Calculations with PBE in VASP are carried out at several values of the biaxial strain in the (001) plane until the density of NiCuRh (I4mm) lies within 0.01 g/cm³ of 9.88 g/cm³. Only the settings -1, 0, +1 and +2 % may be used for the runs.

Starting at 0 %, one obtains 9.97 g/cm³.

It is known that stretching a crystal usually lowers its density. With the current value too high, the appropriate next setting is therefore +2 %, giving 9.88 g/cm³.

The result meets the target within the tolerance, and the search stops here, after two runs.